This search sought the biaxial strain in the (0001) plane giving AlBN2 (P3m1) a mean nearest-neighbour distance of 1.647 Å, within 0.001 Å. All runs used SevenNet-l3i5 with SevenNet 0.13.0. Runs were possible only at -2.4, -1.6, -0.8 and 0 %.

A first calculation at -1.6 % returned 1.652 Å.

The last value came out too high. As stretching a crystal usually moves its atoms apart, the appropriate side was clear, and -2.4 % produced 1.647 Å.

As this lay within the tolerance, the search stopped here, having used two runs.